### In-plane stress of CoF2 (rutile) tuned by biaxial strain in the (001) plane

The question was at which biaxial strain in the (001) plane the in-plane stress of CoF2 (rutile) came to 1.27 GPa, within 0.20 GPa. This was answered by PBEsol calculations in the unnamed code. Only the settings -1.6, -0.8, +0.8 and +1.6 % were available for runs.

The series began at +1.6 %, with a result of 2.23 GPa. Result too high. Because more stretching needs more tensile stress, the search moved to -0.8 %, which returned -1.23 GPa. The last two results, joined by a straight line, put the target near +0.93 %. The next run was at +0.8 %, the closest available, and gave 1.15 GPa. The search ended here, since the result was inside the tolerance. Total: three runs.

Each run described above is listed here in the order it was done.

```json
[
  {"strain (%)": 1.6, "in-plane stress (GPa)": 2.23},
  {"strain (%)": -0.8, "in-plane stress (GPa)": -1.23},
  {"strain (%)": 0.8, "in-plane stress (GPa)": 1.15}
]
```